Which pressure gives Al (fcc) a lattice parameter a of 3.9095 Å, within 0.0100 Å? Runs with MACE-MPA-0 in MACE 0.3.16 settle this. The runs are restricted to 0, 5, 10, 15 and 20 GPa, and no other settings are available.

We start at 5 GPa and obtain 3.9657 Å.

So far the result is too high, and pressure usually shortens the lattice parameters. This points to 10 GPa, where we obtain 3.9112 Å.

That lies within the tolerance, and the search is complete after two runs.